Among 12 crystals of space group P-3m1, we look for one whose mean nearest-neighbour distance comes to 2.407 Å within 0.030 Å, calculating the mean nearest-neighbour distance with LDA in CP2K for one candidate after another. The mean atomic mass is already known for every candidate and is listed in the table below.

```
candidate  mean atomic mass (u)
Sc2AlN3                   26.49
Ge3Sn                     84.15
BSbAs2                    70.60
Ga2PN                     46.11
Si5Sn                     43.19
FeBN2                     23.67
BiSe                     143.98
SbTe                     124.68
Al3Ni2                    39.67
Zr4SeC2S                  62.49
CaCd2P2                   65.37
Cd5HgSe6                 103.04
```

Among crystals of space group P-3m1, a higher mean atomic mass has mostly gone together with a larger mean nearest-neighbour distance in earlier results. The search makes use of this tendency.

A first calculation, for Ga2PN, gives 2.269 Å. To raise the result, a crystal with a higher mean atomic mass is chosen, namely Zr4SeC2S at 62.49 u, and it yields 2.395 Å. This is the crystal that was sought, and the search ends here.